For Na3PS4 (I-43m), the question is which thickness of a film with (001) faces gives a minimum direct gap of 2.71 eV within 0.02 eV. Each run is a PBEsol calculation in VASP 6.6.1. The entries for this crystal cover 6.9, 10.4, 13.8 and 17.3 Å and no other settings.

A first calculation at 10.4 Å yields 2.49 eV. Too low so far. A second run at 17.3 Å fixes the direction and gives 2.32 eV. Wrong direction: the next run is at 6.9 Å, on the other side, giving 2.70 eV. The result meets the target of 2.71 eV within the tolerance. The search is complete.